Goal: find the pressure at which Al2AsP (R3m) has a lattice parameter a of 3.857 Å within 0.004 Å, using PBEsol calculations in VASP. Runs are possible only at 0, 1.5, 3 and 6 GPa.

The search begins at 0 GPa, with a result of 3.941 Å. Next is 3 GPa, chosen because pressure usually shortens the lattice parameters and the value so far is too high. It gives 3.895 Å. From the last two results, a straight line suggests roughly 5.5 GPa. The nearest choice is 6 GPa, which gives 3.856 Å. The target of 3.857 Å is met within the tolerance, and the search is complete after three runs.

Run log, in chronological order:

```
pressure (GPa)  a (Å)
0               3.941
3               3.895
6               3.856
```